Target: an effective hole mass of 0.535 mₑ ± 0.005 mₑ, among 8 crystals that contain silicon. Each effective hole mass is calculated individually with LDA in GPAW. The geometries used here were relaxed with HSE06 in a separate step.

Previous calculations provide the band gap of every candidate, as listed below.

```
candidate	structure	band gap (eV)
GaSiO3	P-31m	3.794
NbCoSi	half-Heusler	0.832
SiC	zinc blende	1.339
Au2SiPbS4	I222	1.540
CaAu2SiS4	I222	1.514
SiC	P6_3mc	2.181
SrAu2SiS4	I222	1.210
Cu2HgSiS4	I-42m	0.431
```

Previous results for crystals that contain silicon show band gap and effective hole mass rising together in most cases, with a larger band gap usually paired with a larger effective hole mass. This guides the selection.

The search begins with CaAu2SiS4, whose effective hole mass is 0.587 mₑ. The result is above the target. We move to a smaller band gap and try NbCoSi (0.832 eV), which gives 0.535 mₑ. This is the crystal the search was looking for.